Search for a target shear modulus among crystals that contain indium

Using PET-MAD-S 1.6 in UPET, I went through 9 crystals that contain indium one at a time to find one with a shear modulus of 65.9 GPa, allowing 4.0 GPa. The table below lists the volume per atom of each candidate, taken from earlier calculations.

```json
[
  {"candidate": "Sc2AlIn3N6", "structure": "Fmmm", "volume per atom (Å³)": 11.502},
  {"candidate": "Al3In2As3P2", "structure": "R3m", "volume per atom (Å³)": 24.028},
  {"candidate": "In3Sb2P", "structure": "I-4m2", "volume per atom (Å³)": 31.625},
  {"candidate": "Al5InAs3P3", "structure": "Cm", "volume per atom (Å³)": 22.526},
  {"candidate": "InPt6Sb", "structure": "P4/mmm", "volume per atom (Å³)": 16.425},
  {"candidate": "Lu3InN4", "structure": "C2/m", "volume per atom (Å³)": 12.989},
  {"candidate": "GaInBiP", "structure": "P3m1", "volume per atom (Å³)": 28.747},
  {"candidate": "Al3InAs2N2", "structure": "Pm", "volume per atom (Å³)": 17.286},
  {"candidate": "GaIn2Sb2N", "structure": "P3m1", "volume per atom (Å³)": 25.851}
]
```

In earlier results for crystals that contain indium, the shear modulus was mostly lower when the volume per atom was larger, which I used to pick the next candidate. My first pick was Lu3InN4, with a result of 125.0 GPa. That was too high, so I took a crystal with a larger volume per atom next: Al5InAs3P3, with a volume per atom of 22.526 Å³. It gave 39.9 GPa. The last two points, on a straight line, pointed to a volume per atom of about 19.612 Å³. Among the remaining crystals, Al3InAs2N2 with 17.286 Å³ was closest. It gave 48.6 GPa. The result was below the target, so the next candidate needed a smaller volume per atom. I chose InPt6Sb (16.425 Å³), which gave 55.1 GPa. After four runs, I stopped the search with nothing found. The target was 65.9 GPa. The results and the search rule put the wanted volume per atom between 12.989 Å³ and 16.425 Å³, and no candidate left untried had a volume per atom there. The nearest we got was InPt6Sb, with 55.1 GPa.